The question is which of 12 crystals that contain aluminium has a band gap of 2.00 eV, within 0.20 eV. The band gap is calculated with mBJ in VASP 6.6.1, one candidate at a time. All calculations start from structures already relaxed with PBE.

The mean atomic mass is already known for every candidate, as listed below.

```
candidate   structure  mean atomic mass (u)
AlInO3       P6_3/mmc                 37.96
RbHf2AlS6      P4/mmm                 66.18
AlGa3P4         P-43m                 45.01
AlF3             R-3c                 20.99
AlGa2InP4          Pm                 50.64
Sc2AlN3          Immm                 26.49
LaAl2BiO6       I-42m                 49.78
AlIn3Sb2P2         Cm                 84.61
Sc2AlGa2N5       I4mm                 32.64
YAlO3            Pnma                 32.78
Al5Sb2As2P         Cm                 55.92
YAlO3        P6_3/mmc                 32.78
```

Among crystals that contain aluminium, a higher mean atomic mass mostly goes with a smaller band gap, at least in earlier results. That is a useful guide here.

Starting with YAlO3 (Pnma), the result is 6.83 eV. With the last result too high, RbHf2AlS6 follows (mean atomic mass 66.18 u, which is higher), and it gives 1.20 eV. Based on a straight line through the previous two results, a mean atomic mass of about 61.43 u should do it. That makes Al5Sb2As2P (55.92 u) the best choice left, and it gives 1.54 eV. From a linear estimate, the target should be near a mean atomic mass of 42.04 u. Among the remaining crystals, AlGa3P4 (45.01 u) is closest and gives 2.46 eV. The last two results, joined by a straight line, reach the target at a mean atomic mass of about 50.47 u. So next is AlGa2InP4, with 50.64 u, giving 2.00 eV. With that, the search is over, since this crystal meets the target within tolerance.